The aim here is to find, among 12 crystals of space group P6_3mc, one with an elastic constant C33 of 208.5 GPa to within 10.0 GPa. Each candidate is calculated in turn using SevenNet-l3i5 in SevenNet.

Earlier calculations give the formation energy of each candidate, as listed below.

| candidate | formation energy (eV/atom) |
|---|---|
| MoSiC2 | 0.1976 |
| SiSnC2 | 0.4134 |
| TiSiO4 | -2.9056 |
| NbGaC2 | 0.2900 |
| CaCdGeP2 | -0.4259 |
| Mg2Hf3O8 | -3.2096 |
| ScCdGe | -0.3835 |
| Mg3Te2Se | -0.9876 |
| LaAuPb | -0.7170 |
| Hg2SeS | -0.1675 |
| ZrSiC2 | 0.0780 |
| ZnO | -1.4367 |

Earlier work on crystals of space group P6_3mc suggests a helpful rule for them: where the formation energy is higher, the elastic constant C33 is mostly higher as well. This guides the choice.

1. The search opens with Mg3Te2Se, and its elastic constant C33 is 57.0 GPa.
2. That is too low, so we turn to a crystal with a higher formation energy: NbGaC2, whose formation energy is 0.2900 eV/atom. It gives 214.8 GPa.

That meets the target: NbGaC2 gives 214.8 GPa, after two runs in total.